Target: a mean nearest-neighbour distance of 3.1667 Å, within 0.0200 Å. Candidates: 10 crystals of space group P3m1. Method: rVV10 in the unnamed code, one candidate per run. The mean atomic mass is already known for every candidate:

```
candidate      mean atomic mass (u)
SnBiBr                          136
NbMoSe3S                         76
ScGeSnSbSe2S3                    68
Re2Sn2Te7Se                     132
Sn4Se7S                          88
InGe2SbSe5                       86
BiTeI                           154
NbSnTe4                         120
Al5BAsN5                         24
ScGe2SbTe5                      106
```

Among crystals of space group P3m1, earlier results link a higher mean atomic mass to a larger mean nearest-neighbour distance in most cases. The search uses this.

1. Candidate one is Re2Sn2Te7Se, at 2.9184 Å.
2. A higher mean atomic mass should raise the result, so BiTeI (154 u) follows and gives 3.1721 Å.

The search ends here. This crystal meets the target of 3.1667 Å.